## Search among crystals of space group Im-3m that contain molybdenum for a given lattice parameter a

Sought: which of 8 crystals of space group Im-3m that contain molybdenum has a lattice parameter a of 6.326 Å, within 0.006 Å. The lattice parameter a is calculated with EAM in LAMMPS 22 Jul 2025, one candidate at a time.

Listed below is the mean atomic mass of each candidate, known beforehand.

| candidate | mean atomic mass (u) |
|---|---|
| W3Mo5 | 129 |
| Fe5Mo3 | 71 |
| WMo7 | 107 |
| Ta3Mo5 | 128 |
| FeMo7 | 91 |
| TiMo7 | 90 |
| AgMo7 | 97 |
| Au7Mo | 184 |

Previous results for crystals of space group Im-3m that contain molybdenum indicate that a higher mean atomic mass mostly comes with a larger lattice parameter a. Candidates were chosen with this in mind.

The first candidate is FeMo7, with a lattice parameter a of 6.241 Å. Since the last value falls short of the target, a candidate with a higher mean atomic mass is chosen. WMo7 (107 u) gives 6.308 Å. The result is too low, so a crystal with a higher mean atomic mass is taken next: W3Mo5, with 129 u. It gives 6.328 Å. This crystal is the one sought, and the search ends.